**A target effective electron mass among crystals of space group I4/mmm that contain oxygen**

Calculations with PBEsol in VASP 6.6.1 are used to find which of 10 crystals of space group I4/mmm that contain oxygen has an effective electron mass of 0.29 mₑ. Candidates are taken one by one, and a deviation of up to 0.02 mₑ is accepted.

For each candidate, the band gap is already known from previous calculations. The table lists these values.

| candidate | band gap (eV) |
|---|---|
| Li2La2Ti3O10 | 2.1 |
| Hf2Pb3O7 | 2.0 |
| Sr4Sb2O | 0.9 |
| BaSrZrSnO6 | 2.5 |
| Ba8Sb4H2O | 0.5 |
| Zr2Hf3O10 | 3.4 |
| MgZn2O3 | 1.5 |
| Y2MgO4 | 3.1 |
| Ba3TeO2 | 1.2 |
| Mg3Cd2O5 | 0.8 |

For crystals of space group I4/mmm that contain oxygen, earlier results show that the effective electron mass is mostly larger where the band gap is larger. This helps in choosing which candidate to try.

Mg3Cd2O5 is calculated first. The result is 0.23 mₑ.

The value lies below the target, so the next candidate needs a larger band gap. Ba3TeO2, with 1.2 eV, gives 0.30 mₑ.

The result meets the target value 0.29 mₑ. This crystal is the one sought, found after two runs.